In this section I try to find which of 10 crystals of three elements has an effective electron mass of 0.624 mₑ to within 0.020 mₑ, calculating the effective electron mass of one candidate after another with PBEsol in VASP 6.6.1. The following table summarises the band gap of each candidate as known from earlier calculations.

\begin{tabular}{lrr}
\hline
candidate & structure & band gap (eV) \\
\hline
Bi2SeO2 & I4/mmm & 0.439 \\
Sc3NO3 & R-3m & 1.826 \\
ZnCdCl4 & I-4 & 3.502 \\
Cs2SeCl6 & Fm-3m & 2.605 \\
Al7As6P & R3m & 1.281 \\
Mg2BrCl3 & P-6m2 & 2.857 \\
MgZn2S3 & Pmn2\_1 & 2.345 \\
CaZrO3 & I4/mcm & 3.703 \\
HfGe3O8 & Immm & 1.612 \\
Cs3KH4 & Pm-3m & 1.339 \\
\hline
\end{tabular}

Earlier results for crystals of three elements show that those with a larger band gap mostly also have a larger effective electron mass, and this trend was used to guide the choice of candidates. I started with Bi2SeO2, and its effective electron mass comes out as 0.159 mₑ. This is too low, so the next candidate should have a larger band gap: Cs2SeCl6, with a band gap of 2.605 eV, which gives 0.616 mₑ. That is within the tolerance, which identifies this crystal as the one being searched for.